Share of Y replaced by Lu needed for a chosen band gap in YBiO3 (P3m1)

The question is which share of Y replaced by Lu gives YBiO3 (P3m1) a band gap of 2.138 eV, within 0.030 eV. It was answered by calculations with PBE in CP2K 2026.2. Bear in mind that we can only look at 0, 33.3, 66.7 and 100 %, since those are the settings for which runs can be done here.

A first calculation at 0 % yields 2.242 eV. The first run sat at one end of the available settings and its value came out too high. That leaves only the settings on one side, so the next run uses 66.7 %, which gives 1.926 eV. From the last two runs, a linear estimate places the target at about 22 %. At 33.3 %, the closest available setting, the result is 2.080 eV. Neither 0 % nor 33.3 % gives a result within the tolerance, although these two neighbours enclose the target of 2.138 eV. A straight line between their results reaches the target near 21 %. The best available setting is 33.3 %, which gives 2.080 eV.

The table below lists every run described above, in the order in which they were made.

```json
[
  {"share replaced (%)": 0, "band gap (eV)": 2.242},
  {"share replaced (%)": 66.7, "band gap (eV)": 1.926},
  {"share replaced (%)": 33.3, "band gap (eV)": 2.080}
]
```